# Finding which of the crystals of space group P-31m reach a wanted formation energy

The aim is to find which of 9 crystals of space group P-31m has a formation energy of -1.05 eV/atom, within 0.08 eV/atom. The formation energy is calculated for one candidate at a time, with PBEsol in VASP.

The following table lists the mean atomic mass, which is known for every candidate.

```
candidate    mean atomic mass (u)
NiAs2O6                      33.8
SnSb2O6                      50.9
MgNi5Te6                     90.3
La2MoO6                      52.2
CrSb2O6                      43.5
Li2HfF6                      34.0
Zr10AlGaSi6                  65.4
MgSn2Br6                     82.3
In2MoO6                      46.8
```

For crystals of space group P-31m, earlier results link mean atomic mass and formation energy. Those with a higher mean atomic mass mostly have a higher formation energy. This relation guides the choice.

Li2HfF6 is calculated first. The result is -3.49 eV/atom. A result that is too low calls for a higher mean atomic mass. The candidate MgSn2Br6 has 82.3 u. It yields -1.09 eV/atom. This value is within the tolerance. The search thus ends after two runs with this crystal.